### Search over pressure for a target density of GeTe (R3m)

The aim is to find the pressure at which GeTe (R3m) has a density of 6.435 g/cm³ to within 0.020 g/cm³. Each run is an SCAN calculation in GPAW. Runs are restricted to 0, 1, 2, 3 and 4 GPa, with no intermediate settings possible.

At 0 GPa, the first calculation yields 6.300 g/cm³. The search moves to 2 GPa, because the value is too low and pressure raises the density. The result there is 6.563 g/cm³. A straight line through the two latest results crosses the target at roughly 1.0 GPa. With 1 GPa as the nearest available setting, the run gives 6.439 g/cm³. With the result this close to 6.435 g/cm³, within the tolerance, no further runs are needed. The search took three runs.

The runs, in the order in which they were made:

| pressure (GPa) | density (g/cm³) |
|---|---|
| 0 | 6.300 |
| 2 | 6.563 |
| 1 | 6.439 |